Screening crystals of space group Pm that contain phosphorus by bulk modulus

Question: which of 10 crystals of space group Pm that contain phosphorus has a bulk modulus of 58 GPa, within 1 GPa? We calculate the bulk modulus with PBEsol in the unnamed plane-wave code, one candidate at a time. For every candidate, the volume per atom is available from earlier calculations. They are listed below.

```
candidate,volume per atom (Å³)
Ga3InAs2P2,22.615
Al2Ga4Sb3P3,24.284
GaIn3As2P2,25.282
In4As3P,27.482
In2AsP,26.752
In6Sb3As2P,30.789
Al2Ga4SbP5,21.512
Ga6Sb3As2P,25.053
Al6Sb3As2P,25.404
Al2Ga4As3P3,21.432
```

Earlier results on crystals of space group Pm that contain phosphorus link the two properties. Where the volume per atom is larger, the bulk modulus is mostly lower, and this guides which candidate to try. The first crystal calculated is In2AsP. Result: 60 GPa. Since that is too high, we pick a crystal with a larger volume per atom, namely In4As3P at 27.482 Å³. It gives 58 GPa. This crystal meets the condition, and the search ends here.